# Search for a target surface energy among films with (11-20) faces

Which of 13 films with (11-20) faces has a surface energy of 2.272 J/m², within 0.100 J/m²? To answer this, the surface energy is computed with PBEsol, using VASP, for one candidate at a time.

The table below lists the mean nearest-neighbour distance of each candidate, taken from earlier calculations.

\begin{tabular}{lrrr}
\hline
candidate & crystal structure & film & mean nearest-neighbour distance (Å) \\
\hline
Ni2BiAs(11-20) & P-6m2 & 5.7 Å & 2.419 \\
LuScNi2Sb2(11-20) & R3m & 6.5 Å & 2.559 \\
Cd5TeS4(11-20) & R3m & 8.4 Å & 2.506 \\
BaPdAs(11-20) & P-6m2 & 8.6 Å & 2.712 \\
InN(11-20) & wurtzite & 7.1 Å & 2.099 \\
Al2SbP(11-20) & R3m & 6.2 Å & 2.425 \\
ZrHfN2(11-20) & P-6m2 & 9.4 Å & 2.169 \\
Mg3ZnO4(11-20) & R-3m & 4.5 Å & 2.036 \\
WMoN(11-20) & R3m & 4.3 Å & 1.982 \\
SrHfBiSb(11-20) & R3m & 4.3 Å & 2.933 \\
GaInTe2(11-20) & R-3m & 8.4 Å & 2.795 \\
HgPbS2(11-20) & R3m & 6.1 Å & 2.511 \\
CdS(11-20) & wurtzite & 6.2 Å & 2.471 \\
\hline
\end{tabular}

Earlier results for films with (11-20) faces indicate that the mean nearest-neighbour distance and the surface energy mostly move in opposite directions. Candidates with a larger mean nearest-neighbour distance are therefore expected to have a lower surface energy.

The search begins with CdS(11-20), and the calculation gives 0.420 J/m². This is too low, so the next candidate should have a smaller mean nearest-neighbour distance: WMoN(11-20), with 1.982 Å. It gives 3.100 J/m². A straight line through the last two results places the target at a mean nearest-neighbour distance of about 2.133 Å. Of the remaining candidates, InN(11-20) comes nearest, with 2.099 Å, and it gives 1.424 J/m². From the last two results, a linear estimate puts the target at a mean nearest-neighbour distance of about 2.040 Å. The best match among the remaining candidates is Mg3ZnO4(11-20), with 2.036 Å. It gives 2.247 J/m². Since this result is within the tolerance of the target value, the search among the candidates is complete.